Which of 12 crystals of space group R-3 has a Young's modulus of 58.17 GPa, within 9.00 GPa? To answer this, PBE calculations in VASP 6.6.1 were run for one candidate at a time. Values of formation energy for all candidates were available from earlier calculations and are tabulated below.

| candidate | formation energy (eV/atom) |
|---|---|
| KBiO3 | -1.19 |
| ZnSnCl6 | -0.91 |
| MgTiB2O6 | -2.69 |
| Cs2SnH6O6 | -1.32 |
| MgSiO3 | -2.72 |
| BaTiAl2O6 | -3.00 |
| Li2TaSbO6 | -2.19 |
| MgSnO3 | -2.09 |
| NaLiN2O6 | -0.97 |
| MgGeO3 | -2.13 |
| Hf8O13 | -3.12 |
| La2AlBiO6 | -2.70 |

For crystals of space group R-3, earlier results indicated that the Young's modulus was mostly lower when the formation energy was higher. Candidates were picked on that basis.

The first candidate was ZnSnCl6, with a calculated Young's modulus of 35.12 GPa. Since the value fell short of the target, KBiO3 was chosen for its lower formation energy of -1.19 eV/atom. Its result was 60.04 GPa. This was the crystal sought, and the search for 58.17 GPa ended after two runs.